Search for the biaxial strain in the (0001) plane that gives Si3SnC4 (P3m1) a target minimum direct gap

At which biaxial strain in the (0001) plane does Si3SnC4 (P3m1) have a minimum direct gap of 3.42 eV? A deviation of up to 0.01 eV is accepted. The search uses GLLB-SC calculations run in GPAW. Structures were not relaxed in this step. They had been relaxed beforehand with PBE. No runs can be made at settings other than 0, +0.75, +1.5 and +2.25 %.

The first setting is 0 %. It yields 3.31 eV. Step one took the extreme setting. The value came out too low. This leaves settings on a single side. +1.5 % is chosen next. The result is 3.51 eV.

A linear estimate from the last two runs gives about +0.83 %. The closest setting available is +0.75 %. The run there gives 3.42 eV. This lies within the tolerance. The search ends after three runs.